At which thickness of a film with (11-20) faces does ZrSiC2 (R3m) have a surface energy of 1.379 J/m²? Tolerance 0.020 J/m². Runs use PBE in SIESTA. The available settings are 5, 6.6, 8.3 and 9.9 Å. Nothing in between can be run.

First run at 9.9 Å: 1.274 J/m². The first run used the setting at one end of the range. Its value was too low. Only settings on one side are left, so 8.3 Å is next. It gives 1.378 J/m². That is within the tolerance. We stop here.